The task is to find, among 14 crystals that contain scandium, one whose effective hole mass is 1.58 mₑ to within 0.07 mₑ. Each candidate is calculated in turn with r2SCAN in the unnamed code. The following table gives the minimum direct gap for each candidate, as obtained in earlier calculations.

| candidate | structure | minimum direct gap (eV) |
|---|---|---|
| La2ScGaO6 | C2/m | 4.741 |
| ScAlIn2O6 | C2/m | 2.205 |
| ScInB2O6 | R-3 | 5.146 |
| ScIn3C3 | P6_3/mmc | 0.616 |
| SrSc2ZrO6 | P4/mmm | 1.749 |
| La2ScAlO6 | C2/m | 4.559 |
| Sc2ZrPbO6 | R32 | 2.830 |
| ScGaB2O6 | R-3 | 5.136 |
| ScAlO3 | R-3c | 4.510 |
| LuScB2O6 | R-3 | 5.031 |
| ScGa3C3 | P6_3/mmc | 1.825 |
| Lu2ScAlO6 | C2/m | 4.535 |
| LiScRhSb | F-43m | 1.320 |
| SrSc2HfO6 | P4/mmm | 2.128 |

The search is guided by a trend seen in earlier results for crystals that contain scandium, where a larger minimum direct gap mostly goes with a larger effective hole mass. Our first calculation is for Lu2ScAlO6, with a result of 1.30 mₑ. Too low. We therefore choose ScInB2O6, with a larger minimum direct gap of 5.146 eV, and obtain 1.56 mₑ. This crystal meets the target of 1.58 mₑ within the tolerance, so it is the one we were looking for. The search took two runs.